This section determines the biaxial strain in the (001) plane at which SiGe4Sn3 (Cm) has an in-plane stress of 0.73 GPa, within 0.09 GPa, using WC in SIESTA. For this search, the permitted settings are -1, -0.5, +0.5 and +1 % and no others.

A first run at +1 % results in 0.97 GPa. So far the value is too high. Since more stretching needs more tensile stress, the next setting lies on the side that corrects this, and -0.5 % gives -0.52 GPa. The results at -0.5 % and +1 % lie on either side of the target. The run at +0.5 % in between yields 0.51 GPa. Neither +0.5 % nor +1 % comes within the tolerance, although their results enclose 0.73 GPa and no setting lies between them. Of the two, +0.5 % is closer, with 0.51 GPa. Interpolating linearly gives about +0.74 % as the point where 0.73 GPa would be reached.